For 11 crystals of space group P6_3/mmc, the aim was to find one with a minimum direct gap of 4.98 eV, within 0.20 eV. The minimum direct gap was obtained one candidate at a time, with PBE in Elk. Below, each candidate is given with its mean atomic mass, which was known in advance.

```
candidate  mean atomic mass (u)
GaN                       41.87
NaLiS2                    23.51
C                         12.01
KCl                       37.27
AlN                       20.49
AlInO3                    37.96
LiNbO2                    32.96
LiBeSb                    45.90
Na2Te                     57.86
NaNbS2                    45.00
AlInS3                    47.60
```

Among crystals of space group P6_3/mmc, earlier results indicate that the minimum direct gap is mostly smaller where the mean atomic mass is higher. This served as a guide in the search.

1. For NaNbS2, the first candidate, the minimum direct gap came out as 1.38 eV.
2. Too low a result was obtained, and the next candidate, C, was picked for its lower mean atomic mass of 12.01 u. Its result is 4.97 eV.

This lies within the tolerance, and the search was stopped after two runs, with this crystal as the result.